Which of the crystals that contain magnesium has the required band gap

We seek, among 9 crystals that contain magnesium, a crystal whose band gap is 1.82 eV to within 0.20 eV. Each candidate is calculated in turn using PBE0 in VASP. Before the calculations, each structure was relaxed using PBE.

Each candidate's mean atomic mass, known in advance, is given below.

```
candidate,structure,mean atomic mass (u)
SrMgZnN2,P2/c,41.1
MgHgTeSe,Pmm2,107.9
Mg3AlBS6,Pmn2_1,27.6
MgSnN2,P3m1,42.8
MgCdHg2Te3S,Pm,119.1
Li2MgSiS4,Pmn2_1,24.3
MgZnCdO3,P3m1,41.7
MgO,zinc blende,20.2
K2MgCrF6,I4/mmm,26.8
```

In earlier results for crystals that contain magnesium, crystals with a higher mean atomic mass mostly have a smaller band gap. This rule, which applies to crystals that contain magnesium, directs the search.

For Mg3AlBS6, the first candidate, the calculation gives 4.37 eV.

This result is too high. A crystal with a higher mean atomic mass is tried next. That is MgHgTeSe, with a mean atomic mass of 107.9 u. It gives 1.76 eV.

This crystal is the one sought, and the search ends.